Using rev-vdW-DF2 in VASP, we look for the number of layers that brings the net spin moment per atom of Fe2PBr (P4mm) to 1.230 μB, within 0.006 μB. Any answer must be taken from the settings that can actually be run, which are 1, 2, 3 and 4 layers.

Starting at 3 layers, the result is 1.118 μB.

Too low, then, and with one run there is no telling which direction helps. A run at 4 layers follows and yields 1.116 μB.

That moved away from the target, so we turn round and try 2 layers, on the other side, which gives 1.137 μB.

Right direction, not far enough: the next run goes on to 1 layer and gives 1.227 μB.

That is close enough to the target of 1.230 μB, and the search stops after four runs.